For Ba2TiTaO6 (P4/mmm), the density should reach 7.58 g/cm³, give or take 0.02 g/cm³. The setting varied is the biaxial strain in the (100) plane, and each run uses PBE in Quantum ESPRESSO 7.5. Runs are available only at the following settings: -2, -1, 0, +1 and +2 %.

Starting at -1 %, the calculation gives 7.48 g/cm³. At this point the value is too low. We know that stretching a crystal usually lowers its density. Following that, the next choice is -2 %, and the result is 7.58 g/cm³. That is within the tolerance of the target, so the search ends after two runs in total.